**A screen of films that contain cadmium for a chosen surface energy**

We have 8 films that contain cadmium. We want one whose surface energy is 1.19 J/m², give or take 0.03 J/m². The surface energy comes from PBE calculations in the unnamed code, one crystal after another. We already know the mean nearest-neighbour distance of every candidate from earlier calculations. Here they are.

\begin{tabular}{lrrr}
\hline
candidate & crystal structure & film & mean nearest-neighbour distance (Å) \\
\hline
CdPbTeS(11-20) & R3m & 4.3 Å & 2.613 \\
CdSnTeSe(11-20) & R3m & 8.7 Å & 2.717 \\
Zn3CdS4(11-20) & P3m1 & 9.8 Å & 2.337 \\
Mg2ZnCdO4(010) & Cm & 6.7 Å & 1.958 \\
Cd3Hg2SeS4(11-20) & R3m & 6.4 Å & 2.525 \\
CdSb(010) & Pbca & 8.4 Å & 2.823 \\
MgZnCdO3(11-20) & P3m1 & 4.7 Å & 1.941 \\
Zn3Cd3TeSe3S2(10-10) & P31m & 12.6 Å & 2.449 \\
\hline
\end{tabular}

Among films that contain cadmium, earlier results link mean nearest-neighbour distance and surface energy: those with a larger mean nearest-neighbour distance mostly have a lower surface energy. This helps us pick.

The search begins with Zn3Cd3TeSe3S2(10-10), which gives 0.25 J/m². Below the target. Next candidate: MgZnCdO3(11-20), with a smaller mean nearest-neighbour distance of 1.941 Å. Result: 1.18 J/m². So the search ends with this crystal, close enough to 1.19 J/m².